The question is which of 10 crystals of three elements has a volume per atom of 15.032 Å³, within 0.400 Å³. We calculate the volume per atom one candidate at a time with PBE in VASP.

Here is the known mean atomic mass for every candidate.

```
candidate  structure  mean atomic mass (u)
LuScO3        I4/mcm                  53.6
La3Ni4Sn4       Immm                 102.4
MgCd3F8         Immm                  42.8
TiNiSi2       P4/mmm                  40.7
Mn2CdNi       P4/mmm                  70.2
NdFeSn4       I4/mcm                 112.5
PrMn3As2      P6/mmm                  75.9
Y2CoSi2         C2/m                  58.6
AgAu2Pd        P-6m2                 152.1
LuNiAu12       Fm-3c                 185.5
```

Among crystals of three elements, those with a higher mean atomic mass mostly have a larger volume per atom as well, judging by earlier results. That shapes which candidate we try. We start with TiNiSi2. Its volume per atom is 12.857 Å³. Too low. Next is Mn2CdNi, whose mean atomic mass is higher at 70.2 u, and it gives 15.199 Å³. This is the crystal we were looking for, so the search stops after two runs.